For Ga3AlAs4 (Cm), we look for the biaxial strain in the (001) plane that brings the band gap to 0.652 eV, allowing a deviation of 0.004 eV, and we do so by running PBEsol calculations in CP2K. The only settings at which we can run the calculation are -1, -0.5, 0, +0.5 and +1 %.

Our first run is made at 0 % and returns 0.630 eV. That lies below the target. With only one run we do not yet know which way to move, so we add a run at -0.5 %, which yields 0.644 eV. Fitting a straight line to the last two points, we expect the target at about -0.79 %, so the next run is at -1 %, the nearest available setting. It yields 0.653 eV. Since this is within the tolerance of the target, the search ends at this point.